Aim: find the share of Ni replaced by Pd at which Co2Ni3Si10 (Immm) has a density of 5.043 g/cm³, within 0.030 g/cm³. Method: r2SCAN, run in VASP 6.6.1. The available settings are 0, 33.3, 66.7 and 100 %, and no others.

A first run is made at 33.3 %. It gives 5.211 g/cm³. The value is above the target. With only one run the direction is unclear, so 100 % is tried next, giving 5.524 g/cm³. That moved away from the target, so the search turns back to 0 %. It gives 5.023 g/cm³. That is within the tolerance, so the search ends here.